Using PBE in VASP, we go through 11 crystals that contain tellurium one at a time, looking for a formation energy of -1.21 eV/atom within 0.05 eV/atom.

Each candidate's mean atomic mass is known in advance, and the table lists it.

```
candidate,structure,mean atomic mass (u)
Hg8Te3Se2S3,P4mm,140.10
GeSnSb4Te8,C2/m,121.37
Mg5CdTe3Se2S,Cm,67.23
TeSe5,P1,87.08
Zn5Hg3Te8,P3m1,121.84
Zn2HgTe2Se,I-4m2,110.92
SrZnTeO,Cmcm,74.15
LiPTe2,R3m,73.28
SrAlGaTe4,I222,99.25
RbTe2O6,Fd-3m,48.52
Zn5TeSeS3,R3m,62.97
```

Earlier results give a guide for crystals that contain tellurium: when the mean atomic mass is higher, the formation energy is mostly higher as well. Our first calculation, for TeSe5, gives 0.00 eV/atom. Too high, so we move to a lower mean atomic mass and try RbTe2O6 (48.52 u), which gives -1.18 eV/atom. Close enough to -1.21 eV/atom. This crystal is the one we were after.